# Matching a wanted formation energy among crystals that contain aluminium

The question is which of 13 crystals that contain aluminium has a formation energy of -0.3514 eV/atom, within 0.0400 eV/atom. The formation energy is calculated with PET-OMat-S in UPET 0.3.1, for one candidate at a time. The following table collects known values. It lists the mean nearest-neighbour distance of each candidate, as found in earlier calculations.

| candidate | mean nearest-neighbour distance (Å) |
|---|---|
| Al4CdAs4S (R3m) | 2.46 |
| Al2CoAg (Heusler) | 2.63 |
| Al5Ga3Au4 (P-42m) | 2.62 |
| AlAgPtRh (Pmmm) | 2.72 |
| AlIn7Sb5N3 (P3m1) | 2.46 |
| Al3Co4Si (R3) | 2.34 |
| Al2NiPt (P2_1) | 2.48 |
| VAlBi (P3_112) | 2.80 |
| BaAl9FeNi (P-6m2) | 2.53 |
| AlMoSi (P3_212) | 2.59 |
| Sc4AlInN6 (Pm) | 2.21 |
| ScAl3 (Cu3Au type) | 2.90 |
| Al2Ga3N5 (R3m) | 1.93 |

Among crystals that contain aluminium, the mean nearest-neighbour distance and the formation energy mostly rise together. So a larger mean nearest-neighbour distance points to a higher formation energy. This guides the next choice.

The search begins with VAlBi, which gives 0.2643 eV/atom.

Since this is too high, Al4CdAs4S is chosen next. Its mean nearest-neighbour distance, 2.46 Å, is smaller. It gives -0.5253 eV/atom.

A straight line through the last two results puts the target at a mean nearest-neighbour distance of about 2.53 Å. Of the candidates left, BaAl9FeNi comes nearest, at 2.53 Å. It gives -0.3717 eV/atom.

That matches the target. No further crystal needs to be checked.